# Which of the crystals of space group I4/mmm that contain oxygen has the wanted minimum direct gap: work so far

Among 11 crystals of space group I4/mmm that contain oxygen, we want one with a minimum direct gap of 2.18 eV, accepting a deviation of up to 0.05 eV. The candidates are run one by one with PBE in FLEUR MaX-R8.1. The following table lists the mean atomic mass of each candidate, known before the search.

```
candidate,mean atomic mass (u)
K4I2O,60.9
Ba4CaO5,66.9
Sr2TiO4,41.0
Sr4Bi2O,112.1
Sc2SO2,30.8
Zn2SiO4,31.8
Sr4Sb2O,87.1
Ta2O5,63.1
Ca2SiO4,24.6
Sr4As2O,73.8
Sr4P2O,61.2
```

For crystals of space group I4/mmm that contain oxygen, previous results suggest that the mean atomic mass and the minimum direct gap tend to move in opposite directions: a higher mean atomic mass mostly means a smaller minimum direct gap. The search makes use of this.

1. We started with Ca2SiO4, which gives 5.13 eV.
2. Too high. We therefore moved to a higher mean atomic mass and took Sr4Sb2O, with 87.1 u. It yields 1.13 eV.
3. A straight line through the last two results puts the target at a mean atomic mass of about 70.7 u. Of the remaining candidates, Sr4As2O (73.8 u) comes nearest, and it gives 1.27 eV.
4. Too low. We therefore moved to a lower mean atomic mass and took K4I2O, with 60.9 u. It yields 1.27 eV.
5. Since the value is too low, we picked Sr2TiO4, which has a lower mean atomic mass of 41.0 u. The result is 2.15 eV.

This crystal meets the target within the tolerance, so no further candidates were needed after five runs.